At which strain along [100] under uniaxial stress does the uniaxial stress of Ni2SiGe (P2_1/m) reach -3.71 GPa, within 0.40 GPa? PBEsol calculations in VASP 6.6.1 are used to find out. Runs are available only at -2.4, -1.2, +1.2 and +2.4 %.

At -1.2 %, the starting point, the result is -1.97 GPa.

The result so far is too high. Since more stretching needs more tensile stress, the next run uses -2.4 %, which gives -3.71 GPa. The result matches the target of -3.71 GPa within the tolerance, so the search stops after two runs.